**On finding a specified effective hole mass among crystals that contain sulfur**

One of 9 crystals that contain sulfur is to be identified whose effective hole mass comes to 0.361 mₑ, within 0.050 mₑ. The candidates are calculated in turn with LDA in CP2K 2026.2. Before these calculations, the structures were relaxed with PBEsol. The following table lists the candidates together with their band gap, taken from earlier calculations.

```json
[
  {"candidate": "ZnCd3SeS3", "structure": "Imm2", "band gap (eV)": 0.8},
  {"candidate": "Na5AlSe2S2", "structure": "P2_1", "band gap (eV)": 2.1},
  {"candidate": "Mn2SeS", "structure": "C2/m", "band gap (eV)": 0.4},
  {"candidate": "Cd2SeSO8", "structure": "Amm2", "band gap (eV)": 2.0},
  {"candidate": "MgZn4Hg3S8", "structure": "Pm", "band gap (eV)": 0.5},
  {"candidate": "Ge3TeSeS", "structure": "Cm", "band gap (eV)": 0.3},
  {"candidate": "Cu4Bi3SbS8", "structure": "Pm", "band gap (eV)": 0.3},
  {"candidate": "Zn3SeS2", "structure": "P31m", "band gap (eV)": 1.6},
  {"candidate": "MgHgS2", "structure": "P3m1", "band gap (eV)": 0.6}
]
```

Earlier results for crystals that contain sulfur show that those with a larger band gap mostly have a larger effective hole mass. This guides the choice of the next candidate. For MgHgS2, the first candidate, the calculation gives 0.240 mₑ. This is too low, so a crystal with a larger band gap is taken next: ZnCd3SeS3, with a band gap of 0.8 eV. It gives 0.247 mₑ. The result falls short of the target. The next candidate is therefore Zn3SeS2, whose band gap is larger at 1.6 eV. Its result is 0.334 mₑ. This is the crystal that was looked for, and the search stops here.